We want to find the strain along [001] under uniaxial stress at which NdS (rock salt) has a density of states near the Fermi level of 7.26 states/eV per atom, give or take 0.01 states/eV per atom. To find it, we run PBE calculations in FLEUR. The available settings are limited to -2.4, -1.2, 0, +1.2 and +2.4 %.

Starting at 0 %, the result is 7.22 states/eV per atom.

Too low so far. To see which way the value moves, we make a second run at +1.2 %, which gives 7.26 states/eV per atom.

This is close enough to the target, and no further runs are needed.